We want the biaxial strain in the (100) plane that brings the density of In5As4P (Imm2) to 5.311 g/cm³, with a tolerance of 0.008 g/cm³. To find it, we run calculations with GFN1-xTB in tblite 0.8.0 at several settings. Keep in mind that results can be obtained for 0, +0.75, +1.5 and +2.25 % only, so those are the settings we can check.

At 0 %, the first calculation gives 5.413 g/cm³. The current value is too high, and stretching a crystal usually lowers its density. Both together point to +0.75 % as the next setting. Running it gives 5.374 g/cm³.

The last two runs define a straight line that meets the target at around +1.96 %. At +2.25 %, the closest setting, we get 5.293 g/cm³. The target lies between the results at +0.75 % and +2.25 %, so we try +1.5 %, which lies between them. It gives 5.334 g/cm³. Here the search runs out of settings. Between the neighbours +1.5 % and +2.25 % the result passes through 5.311 g/cm³, but neither lands within the tolerance. We report +2.25 % as the closest, with 5.293 g/cm³, and note that a straight line between the two results meets the target at about +1.92 %.